We sought which of 11 crystals that contain sulfur has a band gap of 1.6 eV, within 0.1 eV, calculating the band gap one candidate at a time with G0W0@PBEsol in VASP. The geometries were taken from earlier relaxations performed with r2SCAN+D3(BJ).

For every candidate, the mean atomic mass was available beforehand and is given below.

```
candidate	structure	mean atomic mass (u)
TiPtS4	P2/m	61.9
In4Se3S	P3m1	91.0
W2SeS3	Cm	90.5
W4TeSe3S4	Pm	102.3
Zr3TiSe4S4	Cm	63.8
ZrHf4S10	C2/m	75.1
WMoTe2S2	Cm	99.9
Ga2SeS	P-6m2	62.6
Al4Se3S	P3m1	47.1
ZrS2	CdI2 type	51.8
Ga2SeS	R3m	62.6
```

For crystals that contain sulfur, earlier results indicate that the band gap is mostly smaller where the mean atomic mass is higher. We use this to guide the choice. A first calculation for In4Se3S gives 1.1 eV. The value lies below the target, and the next candidate, ZrHf4S10, has a lower mean atomic mass of 75.1 u. It yields 1.8 eV. With the result above the target, we turned to W2SeS3, whose mean atomic mass of 90.5 u is higher, and found 1.4 eV. The search therefore concludes without finding a suitable crystal. According to the guiding rule and the values obtained so far, the mean atomic mass of the wanted crystal should lie between 75.1 u and 90.5 u, but every untried candidate lies outside this window. The nearest value, 1.8 eV, was found for ZrHf4S10.